For Tl2SiF6 (Fm-3m), which biaxial strain in the (111) plane gives a mean nearest-neighbour distance of 1.9742 Å, to within 0.0009 Å? Calculations with PBEsol, run in Quantum ESPRESSO, will tell us. The runs are restricted to -3, -2, -1 and 0 %, and no other settings can be used.

At 0 %, the first calculation gives 1.9927 Å. Our value is too high. It is known that stretching a crystal usually moves its atoms apart, so the search continues with -1 %. This gives 1.9863 Å. A linear estimate from the last two runs puts the target at about -2.9 %. The nearest setting we can use is -3 %, giving 1.9740 Å. This is within the tolerance, so the search stops here.